# Target minimum direct gap within films that contain phosphorus

Among 9 films that contain phosphorus, one with a minimum direct gap of 0.657 eV within 0.050 eV is sought. AM05 calculations in SIESTA, one candidate at a time. Known mean nearest-neighbour distances of the candidates, taken from earlier calculations, are listed below.

| candidate | crystal structure | film | mean nearest-neighbour distance (Å) |
|---|---|---|---|
| ZnP2(001) | – | 14 Å, P at the surface | 2.233 |
| YInP2(110) | – | 8 Å, Y at the surface | 2.617 |
| Cd2Si2AsP3(11-20) | – | 8 Å, As at the surface | 2.311 |
| Zn3SbP5(001) | – | 14 Å, Sb at the surface | 2.265 |
| AlP(11-20) | wurtzite | 3.9 Å | 2.317 |
| Cd2Si2SbP3(11-20) | – | 8 Å, Sb at the surface | 2.337 |
| Zn3AsP5(001) | – | 14 Å, As at the surface | 2.248 |
| CdSiP2(11-20) | – | 8 Å, P at the surface | 2.285 |
| GaIn4As4P(100) | I-4m2 | 6.3 Å | 2.579 |

The search is guided by earlier results for films that contain phosphorus: where the mean nearest-neighbour distance is larger, the minimum direct gap is mostly smaller.

1. For AlP(11-20), the first candidate, minimum direct gap is 2.349 eV.
2. The result is too high, which points to a larger mean nearest-neighbour distance. The next candidate is therefore GaIn4As4P(100), with a mean nearest-neighbour distance of 2.579 Å, and it gives 0.856 eV.
3. The last two results, joined linearly, point to a mean nearest-neighbour distance of about 2.614 Å. Of those left, YInP2(110) is closest (2.617 Å). Result 0.649 eV.

Match found after three runs: this crystal meets 0.657 eV within tolerance.